At which biaxial strain in the (001) plane does the volume per atom of SrRuO3 (I4/mcm) reach 12.261 Å³, within 0.030 Å³? Calculations with MACE-MPA-0 in MACE answer this. At settings other than -3, -1.5, 0, +1.5 and +3 %, no runs can be done.

First run: 0 %, giving 12.550 Å³. It is known that stretching a crystal usually gives it more volume. With the current value too high, that points to -3 %, and the run there gives 12.255 Å³. The target of 12.261 Å³ is met within the tolerance, and the search is complete after two runs.